The question is which strain along [0001] under uniaxial stress brings the mean nearest-neighbour distance of YAl2GaN4 (P3m1) to 1.936 Å, within 0.001 Å. It is answered with PET-OMat-S+D3(BJ) in UPET. Values are available at -3, -2, -1 and 0 %. Other settings have no entries.

Run 1 is at 0 %. The result is 1.947 Å. The last value was too high. It is known that stretching a crystal usually moves its atoms apart. The next run therefore uses -2 %, and the result is 1.936 Å. This is close enough to 1.936 Å. The search is complete.